Finding the biaxial strain in the (010) plane that gives Pt3IrSi4 (Pm) a target volume per atom

We want to find the biaxial strain in the (010) plane at which Pt3IrSi4 (Pm) has a volume per atom of 14.54 Å³, give or take 0.03 Å³. The runs use PET-MAD-S 1.6 in UPET. You can choose from -2.4, -1.2, 0, +1.2 and +2.4 %. Other settings cannot be run.

We start at 0 % and get 14.87 Å³.
The current result is too high. It is known that stretching a crystal usually gives it more volume, so the search continues with -1.2 %. This gives 14.70 Å³.
A linear estimate from the last two runs suggests -2.3 %. The nearest setting on offer is -2.4 %, and it gives 14.54 Å³.
The result falls within the tolerance, which completes the search.